Here 11 crystals that contain potassium are screened for a Debye temperature of 187.24 K, with a tolerance of 9.00 K, by calculating one candidate after the other with PBEsol in GPAW.

Earlier calculations already give the mean nearest-neighbour distance for every candidate, as listed here:

```
candidate,structure,mean nearest-neighbour distance (Å)
KYSn2O6,Fm-3m,2.17
KPbCl3,cubic perovskite,3.02
KTlI2,P-3m1,3.47
K2AgBr3,P-3m1,3.06
K6SeS2,I4/mmm,3.19
KMnAgS2,I-4m2,2.69
KLaTe2,R-3m,3.28
RbKS3,Cmc2_1,2.53
KAl2TlH8,Cmmm,1.89
KSnP,P6_3mc,2.81
KHgSb,P6_3/mmc,3.10
```

Among crystals that contain potassium, earlier results indicate that a larger mean nearest-neighbour distance usually goes with a lower Debye temperature. That trend is used to guide the search.

Starting with K2AgBr3, the calculation gives 139.72 K. As the result lies below the target, the search continues with KSnP, where the mean nearest-neighbour distance is smaller at 2.81 Å, and obtains 253.55 K. Drawing a straight line through the two most recent results suggests a mean nearest-neighbour distance near 2.96 Å, so the next candidate is KPbCl3, with 3.02 Å, which yields 165.43 K. Going by the results so far and the rule that guided the search, the crystal we want should have a mean nearest-neighbour distance somewhere between 2.81 Å and 3.02 Å, but none of the candidates still untried falls in that range. The closest result came from KPbCl3, at 165.43 K, so this is where the search ends after three runs.